# Matching a specified minimum direct gap among crystals of space group I4_1/a that contain oxygen

This search determines which of 10 crystals of space group I4_1/a that contain oxygen reaches a minimum direct gap of 2.02 eV within 0.10 eV. The minimum direct gap is obtained with WC in SIESTA 5.4.2, for one candidate per run. Table: mean nearest-neighbour distance of each candidate, taken from earlier calculations.

```
candidate,mean nearest-neighbour distance (Å)
LaAsO4,1.8601
LaNbO4,1.9787
BaMoO4,1.9395
AgReO4,1.8756
BiAsO4,1.8576
NaReO4,1.8698
SbAsO4,1.8524
InAsO4,1.8265
WPbO4,1.9370
MgCu2O4,1.8894
```

For crystals of space group I4_1/a that contain oxygen, earlier results indicate that mean nearest-neighbour distance and minimum direct gap mostly rise together: a larger mean nearest-neighbour distance goes with a larger minimum direct gap. This relation is used to select candidates.

1. The search begins with LaAsO4, which gives 3.66 eV.
2. To lower the result, InAsO4 is chosen, whose mean nearest-neighbour distance is smaller (1.8265 Å). Its value is 1.01 eV.
3. From a linear estimate, the target corresponds to a mean nearest-neighbour distance near 1.8393 Å. SbAsO4, with 1.8524 Å, is the nearest remaining choice and gives 2.04 eV.

With 2.04 eV, SbAsO4 fulfils the condition, and the search ends after three runs.